To find which of 9 crystals of the NiAs type has a mean nearest-neighbour distance of 2.3706 Å within 0.0200 Å, candidates are calculated one at a time with SCAN in VASP. The mean atomic mass of each candidate is already known and is listed below:

| candidate | mean atomic mass (u) |
|---|---|
| RuSi | 64.6 |
| LiI | 66.9 |
| CuPt | 129.3 |
| ZrN | 52.6 |
| PtTe | 161.3 |
| VS | 41.5 |
| HfN | 96.2 |
| CuSn | 91.1 |
| TiN | 30.9 |

Among crystals of the NiAs type, a higher mean atomic mass has mostly gone with a larger mean nearest-neighbour distance in earlier results, and the search uses this as a guide. The calculation for TiN, the first candidate, gives 2.1198 Å. The result is below the target. The next candidate, LiI, has a higher mean atomic mass of 66.9 u and gives 2.9977 Å. A linear estimate places the target at a mean atomic mass of about 41.2 u. The nearest candidate still available is VS, with 41.5 u, and its result is 2.3748 Å. That matches the target of 2.3706 Å, and the search stops with this crystal.